## TiSnPb2O6 (Pmm2): adjusting biaxial strain in the (001) plane to reach a required in-plane stress

The task is to find the biaxial strain in the (001) plane at which TiSnPb2O6 (Pmm2) has an in-plane stress of -2.85 GPa, to within 0.30 GPa. Calculations with PBEsol, run in Quantum ESPRESSO, are used for this. Calculations are available only at the following settings: -1.5, -0.75, +0.75 and +1.5 %.

The search starts at -0.75 %. The result there is -1.67 GPa.

The current value is too high, and more stretching needs more tensile stress. Accordingly, -1.5 % is chosen next. It gives -2.95 GPa.

This is within the tolerance, so the search ends.